Which of these 10 crystals that contain nitrogen has an elastic constant C11 of 450.6 GPa, within 10.0 GPa? We calculate the elastic constant C11 one candidate at a time with PET-OMat-S in UPET. Here is the formation energy of every candidate, as found in earlier calculations.

```
candidate         formation energy (eV/atom)
Al4AsP2N (R3m)                        -0.527
TaV4N5 (P-6m2)                        -1.186
Sn3N4 (P6_3/m)                         0.256
Zr4Ta2CN5 (P3m1)                      -1.134
Hf5CN4 (I4/m)                         -1.681
ScGaIn3N5 (R3m)                       -0.367
Ga6PN5 (P3m1)                         -0.372
ZrAlN2 (P-3m1)                        -1.193
MoSiN2 (P3m1)                         -0.624
Y2CN (R-3m)                           -0.885
```

In earlier results for crystals that contain nitrogen, those with a higher formation energy have tended to show a lower elastic constant C11, and we use that to choose the next candidate.

First up is Sn3N4, with an elastic constant C11 of 148.2 GPa. To bring the value up to the target, we chose a crystal with a lower formation energy, namely MoSiN2 at -0.624 eV/atom. The result is 452.6 GPa. This crystal meets the target of 450.6 GPa, which completes the search.